# A step-by-step search among sheets that contain tellurium for a target minimum direct gap

In this example we search among 8 sheets that contain tellurium. The goal is a minimum direct gap of 1.024 eV, within 0.040 eV. We run LDA calculations in VASP, one candidate after another.

Before we start, let us look at what is known. Earlier calculations provide the mean nearest-neighbour distance of each candidate. The table lists them.

| candidate | form | mean nearest-neighbour distance (Å) |
|---|---|---|
| In4TeSe2S | single layer | 2.600 |
| PbBi2Te4 | 2 layers | 3.098 |
| PtTe2 | single layer | 2.662 |
| InSbTe2S | single layer | 2.813 |
| WMoTe3Se | single layer | 2.604 |
| Sb2TeSeS | 3 layers | 2.807 |
| CdPbTe2 | 3 layers | 2.839 |
| YTeCl | single layer | 2.835 |

We can use earlier results for sheets that contain tellurium. In these, a larger mean nearest-neighbour distance usually comes with a smaller minimum direct gap. So the mean nearest-neighbour distance helps us choose.

The first candidate is Sb2TeSeS. Its minimum direct gap comes out as 0.188 eV.

The target is higher than this. We move to a crystal with a smaller mean nearest-neighbour distance. That is In4TeSe2S, at 2.600 Å. The result is 1.417 eV.

A straight line through the last two results puts the target at a mean nearest-neighbour distance of about 2.666 Å. Of the remaining candidates, PtTe2 comes nearest (2.662 Å), and it gives 1.074 eV.

After three runs, the search has not found the crystal it was looking for. The search rule and the results so far both point to a mean nearest-neighbour distance between 2.662 Å and 2.807 Å. We checked the remaining candidates against this range. None of them falls inside it. For comparison, the closest result was 1.074 eV, for PtTe2.